Looking among crystals of space group P-3m1 for one with a given density

Which of these 15 crystals of space group P-3m1 has a density of 7.150 g/cm³, give or take 0.100 g/cm³? One candidate at a time, PBE+D3(BJ) calculations in GPAW 26.7.0 answer that.

For all candidates, the mean atomic mass is known beforehand:

| candidate | mean atomic mass (u) |
|---|---|
| VReS4 | 60.9 |
| NbTeSe | 99.8 |
| Sn3Te2Se4 | 103.0 |
| PtSn2S6 | 69.4 |
| Bi2Se | 165.6 |
| Mo2Se3S | 76.8 |
| Hf3V2Te10 | 127.6 |
| NbReS4 | 67.9 |
| GaAuTeSe | 118.3 |
| Ta4MoS8 | 82.8 |
| Na2ZnSiSe4 | 56.9 |
| Bi3TeSe2 | 152.1 |
| TaMoSe4 | 98.8 |
| Hf3SnSe8 | 107.2 |
| Ta4WS8 | 89.5 |

Among crystals of space group P-3m1, a higher mean atomic mass mostly goes with a higher density, at least in earlier results. That is a useful guide here.

I began with PtSn2S6 and got a density of 5.546 g/cm³. To bring the value up, Hf3SnSe8 is next, as its mean atomic mass is higher (107.2 u). The result is 7.176 g/cm³. It falls within the tolerance, so the crystal has been found.